Among 11 crystals that contain caesium, we seek one with a formation energy of -2.96 eV/atom within 0.03 eV/atom. The formation energy is calculated for one candidate at a time with PBE+U in VASP.

The following table gives the known mean atomic mass for all candidates.

```
candidate,structure,mean atomic mass (u)
CsKCr2F8,P4/nmm,35.67
CsNiSnF7,Cmcm,44.33
Cs2MnZnF6,P4/mmm,50.01
CsKMnF5,C2/m,40.24
CsMnInF6,Imma,46.30
CsNiHgF6,Imma,56.24
Cs2FeAgF6,P-3m1,54.35
CsFePO4,Pna2_1,40.53
Cs2LiCoF6,P-3m1,44.57
Cs2K2Co3O5,P-1,50.07
CsVHgF6,Imma,55.38
```

As earlier results for crystals that contain caesium show, candidates whose mean atomic mass is higher usually have a formation energy that is higher as well. The search is steered by this trend.

We begin with CsFePO4, for which the formation energy comes out as -2.45 eV/atom. This result is too high, so a crystal with a lower mean atomic mass is chosen next: CsKCr2F8, with a mean atomic mass of 35.67 u. It gives -3.10 eV/atom. The value lies below the target. The next candidate, CsKMnF5, has a higher mean atomic mass of 40.24 u and gives -2.96 eV/atom. Its result meets the target of -2.96 eV/atom, so this is the crystal that was looked for.